### Tuning the mean nearest-neighbour distance of WSiGe (I4mm) by biaxial strain in the (100) plane

This entry determines, by PBEsol calculations in VASP 6.6.1, the biaxial strain in the (100) plane at which WSiGe (I4mm) attains a mean nearest-neighbour distance of 2.638 Å within 0.001 Å. For this question I am restricted to runs at 0, +0.75, +1.5 and +2.25 %.

At 0 % the result is 2.629 Å.

The value so far is too low. Since stretching a crystal usually moves its atoms apart, I move to +1.5 %, which gives 2.646 Å.

On a straight line through the last two runs the target lies at about +0.79 %, so I go to +0.75 %, the nearest setting on offer. It gives 2.638 Å.

The result falls inside the tolerance, and I stop the search at this point.